Using SevenNet-0 in SevenNet 0.13.0, we go through 9 crystals that contain nickel one at a time, looking for an elastic constant C33 of 147 GPa within 9 GPa. For reference, these are the volumes per atom of the candidates from earlier calculations.

```
candidate          volume per atom (Å³)
ZnInNiSn (P3m1)                  19.450
CoNiP2 (P-3m1)                   11.957
MnFeNi6 (P4/mmm)                 11.156
VNi4Si10 (R-3m)                  13.735
FeCoNi (P3m1)                    10.637
NiPtRu2 (P3m1)                   13.479
Al5CoNi4 (P4/mmm)                11.943
CoNi2Pd (P-6m2)                  12.167
AlCoNi (P3m1)                    11.784
```

Earlier results for crystals that contain nickel show that those with a larger volume per atom mostly have a lower elastic constant C33. We use this to guide the choice.

1. Starting with AlCoNi, we get 262 GPa.
2. That is too high, so next we take a crystal with a larger volume per atom: VNi4Si10, whose volume per atom is 13.735 Å³. It gives 195 GPa.
3. Above the target, so we choose ZnInNiSn, whose volume per atom of 19.450 Å³ is larger, and obtain 124 GPa.

Let's close this search. Our rule and the runs so far tell us the right crystal should sit between 13.735 Å³ and 19.450 Å³ in volume per atom. There is no remaining candidate in that interval. Of everything we computed, ZnInNiSn came closest, with 124 GPa.